One candidate at a time, the density of 10 crystals that contain hafnium is calculated with SevenNet-l3i5 in SevenNet 0.13.0 until one lies within 0.20 g/cm³ of 5.37 g/cm³. Already known for all candidates, the mean atomic mass is listed below.

\begin{tabular}{lr}
\hline
candidate & mean atomic mass (u) \\
\hline
ZrHfV2O8 (C222) & 41.63 \\
HfTa3O8 (Immm) & 70.78 \\
ZrHfC2 (R-3m) & 73.43 \\
ZrHfTi2O8 (P-4m2) & 41.12 \\
Hf2TiVO8 (P2/m) & 48.65 \\
HfRuSn2O6 (C2/m) & 61.30 \\
HfCu4SnO8 (P2/m) & 48.53 \\
HfWC (P3m1) & 124.78 \\
HfS2 (I4\_1/amd) & 80.87 \\
Hf2TiN3 (P-3m1) & 74.48 \\
\hline
\end{tabular}

For crystals that contain hafnium, earlier results point to a link: a higher mean atomic mass usually comes with a higher density. The search uses this as a guide. Starting with HfWC, the calculation gives 14.63 g/cm³. With the result too high, ZrHfV2O8 is chosen for its lower mean atomic mass of 41.63 u. It yields 5.31 g/cm³. Thus the crystal being looked for is found after two runs.